## A search of crystals that contain sulfur for a given minimum direct gap

Which of 12 crystals that contain sulfur has a minimum direct gap of 2.195 eV, within 0.080 eV? The minimum direct gap is calculated with HSE06@PBE in GPAW 26.7.0, one candidate at a time. These calculations start from structures already relaxed with PBEsol.

For guidance, here is the known mean atomic mass of each candidate:

| candidate | structure | mean atomic mass (u) |
|---|---|---|
| ZnSnS2 | Pm | 62 |
| Rb2GeS3 | C2/m | 57 |
| Ba2CaWS6 | I4/m | 69 |
| Mg3HgSe2S2 | P3m1 | 62 |
| Zn3SeS2 | Imm2 | 57 |
| MgCd3Se2S2 | Cmm2 | 73 |
| CaZr2PbS6 | Pmm2 | 62 |
| Pb2SeS | Pmmn | 131 |
| MgBeHgS3 | P3m1 | 55 |
| MgZr2PbS6 | Pmm2 | 61 |
| La2SO6 | C2/c | 45 |
| NaY3TeSeS3 | P-6 | 66 |

We rely on a trend seen in crystals that contain sulfur. There, the minimum direct gap is mostly smaller when the mean atomic mass is higher. The trend applies only to crystals that contain sulfur.

For the first candidate, La2SO6, the minimum direct gap is 7.856 eV. This is too high. The next candidate should have a higher mean atomic mass. Pb2SeS, at 131 u, gives 0.635 eV. Below target. We move to a lower mean atomic mass and calculate MgCd3Se2S2, at 73 u. This gives 2.139 eV. The result matches the target within the tolerance. The search ends with this crystal after three runs.